Calculations with PBE in the unnamed code determine at which biaxial strain in the plane normal to [111] the shortest interatomic distance of CaS (rock salt) reaches 2.887 Å within 0.002 Å. The accessible settings are limited to -2.5, -0.83, 0, +2.08 and +2.5 %.

A first run at 0 % gives 2.856 Å.
The result is too low. It is known that stretching a crystal usually moves its atoms apart, which points to +2.5 %. The run at +2.5 % gives 2.888 Å.
This lies within tolerance, so the search stops after two runs.
Interpolation between the runs places exactly 2.887 Å at about +2.422 %.